Calculations with PBE in VASP were used to find the biaxial strain in the (0001) plane at which Hf2Ti2NbN5 (R3m) has a mean nearest-neighbour distance of 2.1865 Å, within 0.0006 Å. Calculations are available only at -0.5, 0, +0.5 and +1 %.

The first run, at 0 %, gave 2.1904 Å. So far the result is too high. It is known that stretching a crystal usually moves its atoms apart. The search therefore moves to -0.5 %. There the value is 2.1863 Å.

This lies within the tolerance of the target value. No further runs are needed. From interpolation between the runs, exactly 2.1865 Å corresponds to about -0.476 %.